The aim of this search is to find which of 10 crystals that contain gallium has a band gap of 1.1 eV, within 0.1 eV. The band gap is calculated with LDA in GPAW 26.7.0 for one candidate at a time. The crystal structures used here had been relaxed beforehand with PBEsol. The mean atomic mass of every candidate is already known and is listed in the following table.

```
candidate            mean atomic mass (u)
Ga3InP4 (Cm)                         56.0
GaAgTe2 (I4/mcm)                    108.2
SrGaSnH (P3m1)                       69.3
Ga2In4Sb3As3 (P3m1)                  99.1
AlGa2In3As6 (C222)                   80.0
Mg2ScGa3O8 (R-3m)                    30.8
Al2GaP2N (Imm2)                      33.3
AlGa2InSe6 (Cm)                      75.5
GaN (wurtzite)                       41.9
Na2Ga2Te3Se (Fmm2)                   80.9
```

For crystals that contain gallium, it is known from earlier results that the mean atomic mass and the band gap mostly move in opposite directions: those with a higher mean atomic mass tend to have a smaller band gap. This served as a guide in choosing. The search begins with SrGaSnH, for which the calculation gives 0.4 eV. The value falls short of the target, and the search therefore moves to a lower mean atomic mass. For Ga3InP4, with a mean atomic mass of 56.0 u, the result is 1.1 eV. The result agrees with the target of 1.1 eV within the tolerance, and the search among the crystals ends here.